Tuning the volume per atom of Fe2NiPt (P4mm) by strain along [001] under uniaxial stress

The question addressed here is what strain along [001] under uniaxial stress gives Fe2NiPt (P4mm) a volume per atom of 12.18 Å³, allowing a deviation of 0.01 Å³. It is answered by calculations with PBEsol in VASP. The available settings are limited to 0, +1, +2 and +3 %.

At +3 %, the initial calculation yields 12.31 Å³. So far the value is too high. It is known that stretching a crystal usually gives it more volume. The search therefore continues with +2 %, and the result is 12.26 Å³. A linear estimate from the last two results places the target near +0.4 %, so the next run is made at 0 %, yielding 12.18 Å³. The result is within the tolerance, so no further runs are needed. The search required three runs in total.